For B2AsP (P-4m2), the aim is to find the share of B replaced by Al at which the lattice parameter a comes to 3.477 Å within 0.030 Å. Calculations with PBEsol, carried out in the unnamed plane-wave code, settle the matter. At our disposal are runs at the settings 0, 25, 75 and 100 % and at no others, and it is within this set that the answer has to be found.

The search opens with a run at 75 %, which gives 3.785 Å. As the result is too high and one run is not enough to tell the direction, we try 0 % next, which gives 3.281 Å. Drawing a straight line through the last two points, one expects the target near 29 %. The run at 25 %, the nearest setting to this, yields 3.460 Å. This lies within the tolerance, and the search ends here.